I search for the biaxial strain in the (100) plane that gives Si10GeSn (Cm) a minimum direct gap of 1.343 eV, within 0.007 eV. The runs use HSE06@PBE in GPAW 26.7.0. The geometries are those relaxed with r2SCAN, a separate step with another method. I can run the calculations at -3, -2, -1 and 0 % and at no other settings.

I start at -3 % and get 1.291 eV. A value below the target came from the very first run, which used an extreme setting. Only the settings on the opposite side are left, and -1 % is tried next, giving 1.405 eV. A straight line through the last two results points to about -2.1 %. I run -2 %, the closest setting available, and it gives 1.347 eV. This meets the target 1.343 eV within the tolerance, so no further runs are needed.